To find which of 8 films with (010) faces reaches an ionisation energy of 8.510 eV to within 0.070 eV, candidates were calculated in turn using PBE+D3 as implemented in CP2K. All calculations start from geometries that had been relaxed with PBEsol.

The candidates and their band gap, as known from earlier calculations, are set out below.

| candidate | crystal structure | film | band gap (eV) |
|---|---|---|---|
| Cd2SnO4(010) | Pbam | 5.0 Å | 0.93 |
| Si6Sb2N4O3(010) | – | 8 Å, Sb at the surface | 1.36 |
| Si2N2O(010) | – | 8 Å, N at the surface | 3.03 |
| KHS(010) | P2_1/m | 9.7 Å | 3.16 |
| Li2Ga2Se3S(010) | Cm | 3.9 Å | 2.77 |
| Si2As2O(010) | Cmc2_1 | 12.6 Å | 0.54 |
| CsPbBr3(010) | Pnma | 4.5 Å | 3.84 |
| BiF3(010) | Pnma | 10.8 Å | 4.58 |

For films with (010) faces, earlier calculations indicate that the ionisation energy is mostly higher where the band gap is larger. The search made use of this.

For Li2Ga2Se3S(010), the first crystal calculated, the ionisation energy is 6.367 eV. As the value is below the target, BiF3(010) is chosen next for its larger band gap of 4.58 eV, and it gives 8.529 eV. This crystal is therefore the one that was sought, and the search ended there.